The question for ScGaN2 (R-3m) is which biaxial strain in the (0001) plane gives a volume per atom of 10.417 Å³ within 0.010 Å³. Runs with PET-MAD-S 1.6 in UPET settle it. The available runs cover -0.5, 0, +0.5 and +1 % and no other settings.

At 0 %, the first result is 10.336 Å³.

The current result is too low, and stretching a crystal usually gives it more volume. The search accordingly continues with +1 % and obtains 10.492 Å³.

From the last two runs, a linear estimate gives +0.52 %. At +0.5 %, the closest available setting, the result is 10.414 Å³.

That meets the target of 10.417 Å³ within the tolerance. The search ends after three runs.